**Setting the biaxial strain in its plane to reach a target ionisation energy in Ge2Bi3SbTe8 (single layer)**

We sought the biaxial strain in its plane at which the ionisation energy of Ge2Bi3SbTe8 (single layer) reaches 4.670 eV, within 0.030 eV. The ionisation energy was calculated with PBE in GPAW. The structures used here had been relaxed with PBEsol. Only -3, -1.5, 0, +1.5 and +3 % are available as settings for the runs.

We started at +3 %. This gives 5.210 eV. An extreme setting was tried first. It gave a value that was too high, which left settings on one side only. The second run, with 0 %, gave 5.035 eV. We went further in the same direction, to -3 %. This gives 4.679 eV. This lies within the tolerance, which ends the search after three runs.